Among 8 point defects in crystals that contain boron, we look for one whose substitution energy is 0.4 eV, give or take 0.1 eV, using LDA in the unnamed plane-wave code to calculate one candidate after another.

Earlier calculations give the change in volume per atom of each candidate, as listed below.

| candidate | crystal structure | defect | change in volume (%) |
|---|---|---|---|
| GdCo3B2 | P6/mmm | C-doped, cell of 36 atoms | −0.426 |
| Al2InBSb4 | R3m | Be-doped, cell of 32 atoms | 0.317 |
| YRu3B2 | Cmmm | Sr-doped, −1.6% biaxial strain in the (10-10) plane, cell of 36 atoms | 0.553 |
| Ru3OsB8 | Amm2 | Fe-doped, cell of 36 atoms | −1.156 |
| FeCoNi2B4 | Pm | Al-doped, cell of 32 atoms | 1.667 |
| Ga3BSbP3 | Pmm2 | N-doped, cell of 32 atoms | −1.224 |
| Co2B | I4/mcm | Al-doped, cell of 24 atoms | 4.498 |
| HfB2 | P6/mmm | Ti-doped, cell of 24 atoms | −1.566 |

Among point defects in crystals that contain boron, a larger change in volume per atom has mostly gone with a higher substitution energy in earlier results, and the search uses this to pick candidates.

The first candidate is Sr-doped YRu3B2, with a substitution energy of 1.8 eV.

The result is too high. Aiming lower, we pick a candidate with a smaller change in volume per atom, namely N-doped Ga3BSbP3 with −1.224 %, and obtain 0.4 eV.

That matches the target of 0.4 eV within the tolerance, so the search ends with this crystal.